Using Quantum ESPRESSO with PBE, we determined which thickness of a film with (001) faces brings the mean nearest-neighbour distance of PbF2 (Pnma) to 2.399 Å, allowing a deviation of 0.004 Å. Runs are available at 3.9, 7.8, 11.7 and 15.7 Å and at no other settings.

Starting at 15.7 Å, we obtain 2.408 Å.

Since the first run was made at an extreme setting and the value obtained was too high, the remaining settings all lie on one side. Of these, 11.7 Å is the next, and it gives 2.397 Å.

This lies within the tolerance, and the search ends here.